The aim is to find the biaxial strain in the (001) plane that gives NaAg4Br5 (C2/m) a density of 5.71 g/cm³, to within 0.01 g/cm³. Runs with GFN1-xTB in tblite settle the question. Runs are available only at the following settings: 0, +0.8, +1.6 and +2.4 %.

The search starts at 0 %, which gives 5.74 g/cm³.

So far the result is too high. It is known that stretching a crystal usually lowers its density, which points the search toward +0.8 %. That run gives 5.71 g/cm³.

This result is close enough to the target of 5.71 g/cm³, and the search stops after two runs.